We search 15 crystals that contain sodium for a minimum direct gap of 1.195 eV, allowing 0.100 eV. The candidates are calculated one after another with r2SCAN, using VASP 6.6.1. These calculations use structures that had already been relaxed with PBE.

For all candidates, the mean atomic mass is known in advance:

```
candidate           mean atomic mass (u)
K3NaCr2O8 (P-3m1)                     27
Na5Au3O4 (I4/mmm)                     64
NaLi4Ag3S4 (P-43m)                    42
NaCuO (I4/mmm)                        34
K3NaLi4S4 (P-43m)                     25
KNaPt4Se3S3 (Cm)                      98
NaReS4 (I4_1/amd)                     56
NaLiSb2F12 (R-3m)                     31
Na2TeO (P31m)                         47
Na4SnS4 (P-42_1c)                     38
NaBiO2 (C2/c)                         66
NaIO4 (I4_1/a)                        36
Na2WSe4 (P-62m)                       78
NaLiNb2O6 (Cmmm)                      31
Na3Li3P2 (P3m1)                       19
```

For crystals that contain sodium, earlier results show that mean atomic mass and minimum direct gap mostly move in opposite directions: a higher mean atomic mass usually means a smaller minimum direct gap. The choice follows from this.

For the first candidate, Na2WSe4, the calculation gives 0.351 eV. The value falls short of the target, which points to a crystal with a lower mean atomic mass. Na5Au3O4 has 64 u, and its calculation gives 0.536 eV. This is too low, so the next candidate should have a lower mean atomic mass: Na2TeO, with 47 u. It gives 1.207 eV. This is the crystal we were looking for, so the search ends here.